# Adjusting the biaxial strain in the (110) plane to set the volume per atom of Zn4SiSnO8 (I-4)

Using VASP with PBEsol, we search for the biaxial strain in the (110) plane at which the volume per atom of Zn4SiSnO8 (I-4) comes to 12.241 Å³ within 0.009 Å³. We can run calculations at -1.5, -1, -0.5 and 0 %, and at no other settings.

Our first run is at 0 % and gives 12.369 Å³.

It is well established that stretching a crystal usually gives it more volume. With the current value too high, the sensible next choice is −1 %, and it yields 12.247 Å³. Since this lies within the tolerance, no further runs are needed.